Finding the biaxial strain in the (0001) plane that gives Sc3Al2N5 (R-3m) a target mean nearest-neighbour distance

At what biaxial strain in the (0001) plane does the mean nearest-neighbour distance of Sc3Al2N5 (R-3m) reach 2.122 Å, to within 0.002 Å? This is answered with a series of PBEsol calculations in Quantum ESPRESSO 7.5. No intermediate settings are available, as runs are limited to -1.2, 0, +1.2 and +2.4 %.

Starting at 0 % gives a value of 2.136 Å. Because stretching a crystal usually moves its atoms apart and the current value is too high, the workflow selects -1.2 % as the next setting. It returns 2.122 Å. The value of 2.122 Å at -1.2 % is within tolerance, so the search is complete after two runs.